## Finding the thickness of a film with (111) faces that sets the density of states near the Fermi level of TiH2 (fluorite)

At which thickness of a film with (111) faces does the density of states near the Fermi level of TiH2 (fluorite) reach 0.708 states/eV per atom, within 0.005 states/eV per atom? We answer this with PBEsol calculations in GPAW 26.7.0. Before the calculations, the structures were relaxed with PBE. The search is limited to 7.7, 12.8, 17.9 and 23 Å. Runs at other settings are not possible.

First run: 17.9 Å, giving 0.671 states/eV per atom. Below target. With only one run the direction is unclear, so we test 12.8 Å, which gives 0.711 states/eV per atom. This is within the tolerance, so the search ends.